Which of 13 crystals that contain yttrium has a minimum direct gap of 6.37 eV, within 0.20 eV? Calculations with PBE0@PBE in GPAW are run for one candidate at a time. All calculations start from structures that had been relaxed with PBEsol. The table below lists the candidates together with their mean atomic mass, which is already known.

```
candidate,structure,mean atomic mass (u)
YAlO3,R-3c,33
Y2SiGeO7,Cm,36
Y2O3,C2/m,45
YAlSe3,P6_3/mmc,71
Y3AlGa2N6,Cm,43
YNbO4,P2/c,41
Y5GaN6,P-6m2,50
YTaGe2O6,Fm-3m,51
LaYO3,P-3m1,55
KYS2,R-3m,48
YTaO4,P2_1,56
Y2O3,P2_1/m,45
YBi2ClO4,P4/mmm,76
```

In crystals that contain yttrium, the minimum direct gap and the mean atomic mass have mostly varied in opposite directions in earlier results. The search relies on this tendency when choosing candidates.

The first candidate is Y2SiGeO7. Its minimum direct gap comes out as 7.13 eV. The target lies below this value. The next crystal should have a higher mean atomic mass, and YNbO4, at 41 u, is chosen. Its result is 6.49 eV. This crystal is therefore the one sought, and the search ends.